# Finding the biaxial strain in the (0001) plane that gives MnSe (NiAs type) a target volume per atom

At which biaxial strain in the (0001) plane does the volume per atom of MnSe (NiAs type) reach 19.06 Å³, within 0.04 Å³? We answer this with PBE calculations in GPAW. Our choice is restricted to 0, +1, +2 and +3 %, because these are the only settings at which a run can be done.

At +2 %, the starting point, the result is 19.58 Å³. The current value is too high, and since stretching a crystal usually gives it more volume, we choose +1 % for the next run. It yields 19.33 Å³. Drawing a straight line through the last two points, we expect the target at about -0.1 %. At 0 %, the nearest setting we can use, the result is 19.08 Å³. This is close enough to 19.06 Å³, so the search is complete after three runs.